The question is which of 14 crystals of space group Imm2 has a transverse speed of sound of 1.40 km/s, within 0.06 km/s. I calculate the transverse speed of sound for one candidate at a time with SevenNet-0 in SevenNet 0.13.0. From earlier calculations I already have the mean nearest-neighbour distance for every candidate:

\begin{tabular}{lr}
\hline
candidate & mean nearest-neighbour distance (Å) \\
\hline
Cd2HgSe3 & 2.70 \\
Mg2Zn3O5 & 2.00 \\
SrCaRu2O6 & 2.08 \\
TaNb3N4 & 2.18 \\
NbAlO4 & 1.84 \\
AlGa3InN5 & 1.98 \\
AlGa3InP5 & 2.40 \\
AlGa3InAs5 & 2.51 \\
ZrNbCrN3 & 2.13 \\
AlGa2SbAs2 & 2.52 \\
GaIn4Sb4As & 2.75 \\
TiNbO4 & 1.92 \\
AlGa3InSb5 & 2.72 \\
SnPb2Te2Se & 3.06 \\
\hline
\end{tabular}

I guide the choice by a trend seen in earlier results for crystals of space group Imm2: those with a larger mean nearest-neighbour distance mostly have a lower transverse speed of sound.

I begin with SrCaRu2O6 and obtain a transverse speed of sound of 2.58 km/s. Too high. The next candidate has a larger mean nearest-neighbour distance: Cd2HgSe3 (2.70 Å). The result is 1.39 km/s. The result is close enough to 1.40 km/s, so this crystal is my answer.